The aim is to find the pressure at which Rb3SbBr6 (Fm-3m) has a minimum direct gap of 3.549 eV to within 0.010 eV. Each run is an HSE06@PBE calculation in GPAW. All structures were taken from an earlier relaxation with r2SCAN. No settings other than 0, 1.5, 3 and 6 GPa can be run.

At 6 GPa, the first calculation yields 3.383 eV. At the end of the range, the first run fell short of the target. That leaves the settings on one side only. With 3 GPa, the result is 3.494 eV. A linear estimate from the last two points gives about 1.5 GPa. The closest setting available, 1.5 GPa, gives 3.546 eV. That matches the target of 3.549 eV within the tolerance, and the search stops here.